Calculations with PBEsol in Quantum ESPRESSO were used to establish the biaxial strain in the (001) plane at which Ga2In2SbAs3 (Pm) attained a density of 5.358 g/cm³, with a tolerance of 0.010 g/cm³. The grid of settings comprised 0, +1, +2 and +3 % only.

Starting at 0 %, we obtained 5.553 g/cm³. The result was too high. It is known that stretching a crystal usually lowers its density. The search therefore moved to +1 %, and this run gave 5.476 g/cm³.

A straight line through the last two runs reached the target at about +2.5 %. The nearest available setting was +3 %, which gave 5.325 g/cm³. Because the target fell between the results for +1 % and +3 %, the search continued at +2 %, which lies between them. The result was 5.399 g/cm³. Between +2 % and +3 %, two adjacent settings, the results enclosed the target of 5.358 g/cm³, but neither came within the tolerance. The closer of the two was +3 %, which gave 5.325 g/cm³. By linear interpolation, the target would be reached at about +2.6 %.

In the order of execution, the runs described in this section were as follows.

```
strain (%)  density (g/cm³)
0                     5.553
1                     5.476
3                     5.325
2                     5.399
```